The task is to find the strain along [001] under uniaxial stress that brings the density of WP2 (C2/m) to 9.29 g/cm³, within 0.01 g/cm³. Calculations with r2SCAN in VASP answer it. At present the workflow accepts just the settings -2.4, -1.2, 0, +1.2 and +2.4 %.

The first result is 9.21 g/cm³, at +1.2 %. The current value is too low, and stretching a crystal usually lowers its density. The next run therefore uses 0 % and returns 9.25 g/cm³. By a linear estimate, the target lies at about -1.2 %. The run at -1.2 %, the nearest available setting, gives 9.29 g/cm³. This falls within the tolerance, which completes the search in three runs.